### Selecting from crystals of three elements by effective hole mass

Among 12 crystals of three elements, one with an effective hole mass of 1.21 mₑ (tolerance 0.04 mₑ) is sought. Each candidate is calculated separately, optB88-vdW in CP2K 2026.2. The crystal structures had been relaxed with PBEsol before these calculations. From earlier calculations, the minimum direct gap of each candidate is known:

\begin{tabular}{lrr}
\hline
candidate & structure & minimum direct gap (eV) \\
\hline
ZrSnS4 & Imma & 0.4 \\
Sc5GaN6 & P2/m & 0.3 \\
LiGaTe2 & I-42d & 1.7 \\
HfSiC2 & P6\_3mc & 1.1 \\
Al2GaAs3 & Imm2 & 1.4 \\
Si4SnC5 & Cm & 1.5 \\
Zn4Te3Se & P-43m & 1.0 \\
TiAg4S4 & I-42m & 1.7 \\
LaLuO3 & P3m1 & 4.5 \\
Si3GeO8 & Immm & 3.8 \\
Cd10Se9S & Cm & 0.6 \\
LiInO2 & P4\_12\_12 & 1.8 \\
\hline
\end{tabular}

Among crystals of three elements, a larger minimum direct gap has mostly gone with a larger effective hole mass in earlier results. The search uses this to pick candidates. The search starts at HfSiC2, which gives an effective hole mass of 0.41 mₑ. Below target. Next is Si3GeO8, with a larger minimum direct gap of 3.8 eV: 1.33 mₑ. Too high, so a crystal with a smaller minimum direct gap is next: LiInO2 (minimum direct gap 1.8 eV). It gives 1.22 mₑ. This crystal meets the target within the tolerance. The search stops here.